# Which pressure gives Sr2CaF6 (Immm) the wanted lattice parameter a

This entry tracks a search over pressure for Sr2CaF6 (Immm). The target is a lattice parameter a of 3.9213 Å within 0.0100 Å, and each run uses SevenNet-l3i5 in SevenNet. Only 0, 5, 10 and 15 GPa are available as settings for the runs.

A first run is made at 0 GPa and gives 4.0683 Å. Current result is too high, and pressure usually shortens the lattice parameters. That points to 10 GPa, which comes out at 3.9187 Å. Close enough to 3.9213 Å. Done after two runs. Exactly 3.9213 Å would correspond to about 9.83 GPa, interpolated between runs.